# Finding the biaxial strain in the (001) plane for a set band gap in TiWO5 (Pmn2_1)

At which biaxial strain in the (001) plane does the band gap of TiWO5 (Pmn2_1) come to 0.95 eV, within 0.02 eV? Calculations with LDA in SIESTA 5.4.2 answer this. The geometries rest on a prior relaxation with PBE, a different method from the one used for the values. Runs are possible at -1, -0.5, 0, +0.5 and +1 % only.

The first run, at 0 %, gives 1.02 eV. The result lies above the target. A second run at -1 % shows the direction and gives 0.86 eV.

A linear estimate from the last two runs puts the target near -0.44 %. The run at -0.5 %, the closest setting available, gives 0.94 eV. With this result inside the tolerance, the search concludes after three runs.

The following table gives all runs in the order in which they were made.

```
strain (%)  band gap (eV)
0                    1.02
-1                   0.86
-0.5                 0.94
```